This search covers 14 crystals of four elements. It seeks a density of 8.84 g/cm³ (tolerance 0.20 g/cm³) and calculates it with MACE-MPA-0 in MACE for one candidate at a time. The mean atomic mass of each candidate is already known:

| candidate | structure | mean atomic mass (u) |
|---|---|---|
| MgHf2IN3 | P4/mmm | 78.60 |
| Al4Sb2AsP | I-4 | 57.17 |
| ZrCdSeO2 | P4/mmm | 62.92 |
| YAlInN3 | P3m1 | 45.45 |
| HfSiGe2O8 | C222 | 39.99 |
| BaHf2PbO6 | I4mm | 79.75 |
| Mg2AlInO5 | P6_3/mmc | 30.05 |
| K2ZrRuO6 | Fm-3m | 36.65 |
| La2YAl3O9 | Cmmm | 39.44 |
| Zr2SiSnO8 | P-1 | 38.10 |
| Ca2ScRuO6 | Fm-3m | 32.22 |
| Al4SbAsP2 | P-42m | 45.82 |
| K2La2Si3O10 | I4/mmm | 35.31 |
| Mn2Rh2Bi3Sb | Pm | 133.05 |

The choice is guided by earlier results for crystals of four elements: where the mean atomic mass is higher, the density is mostly higher as well.

1. Calculated first, Al4Sb2AsP has a density of 3.74 g/cm³.
2. Below the target. A higher mean atomic mass is tried with Mn2Rh2Bi3Sb (133.05 u), which gives 10.06 g/cm³.
3. Too high, so next is BaHf2PbO6, with its lower mean atomic mass (79.75 u). It comes out at 8.97 g/cm³.

This is the crystal the search was for, and no further candidate is checked.